At which biaxial strain in the (001) plane does the strain normal to the plane of Ti5NiPd2Si8 (Pm) reach -0.7 %, within 0.2 %? This is determined by calculations with PBEsol in VASP. Only the settings -2, -1, +1 and +2 % are available for calculation.

At +2 %, -1.7 % is obtained.
Result so far: too low. It is known that a crystal that is stretched in a plane usually gets thinner across it. Accordingly, +1 % was run next and gave -0.8 %.
At +1 %, -0.8 % lies within the tolerance. The search ends after two runs.